## Matching a desired density among crystals of space group Pm

Among 12 crystals of space group Pm, the search looks for one whose density comes to 4.47 g/cm³, give or take 0.20 g/cm³, calculating candidates one by one with AM05 in SIESTA 5.4.2.

What is known beforehand is the mean atomic mass of each crystal, listed in the table below.

\begin{tabular}{lr}
\hline
candidate & mean atomic mass (u) \\
\hline
HfWO5 & 63 \\
Zr3SiGe2N8 & 40 \\
ZrTaW2Si4 & 94 \\
SiGe5Sn2 & 79 \\
CoNi3Si2Ge2 & 55 \\
NiPd2PtGe4 & 95 \\
Zn5Cd3O8 & 50 \\
Mg4Te2SeS & 58 \\
Ga3InAs3P & 72 \\
ZrHfW2Si4 & 94 \\
Hf2SiGe3N8 & 51 \\
SiGe10Sn4C & 78 \\
\hline
\end{tabular}

Earlier results for crystals of space group Pm offer a useful guide: among them, a higher mean atomic mass mostly goes with a higher density. That pattern shapes the choice of which candidate to try. To start with, SiGe10Sn4C is calculated and gives 5.31 g/cm³. Since the value is above the target, the search moves to a crystal with a lower mean atomic mass, namely HfWO5 (63 u), which gives 8.12 g/cm³. The result for HfWO5 does not follow the rule of thumb and ends up further from the target. Clearly the mean atomic mass is not everything, and the search proceeds. Being too high, the result points towards a lower mean atomic mass, so Zr3SiGe2N8 is tried next. Its mean atomic mass is 40 u, and it yields 4.60 g/cm³. This is within the tolerance of the target value, so this crystal is the answer.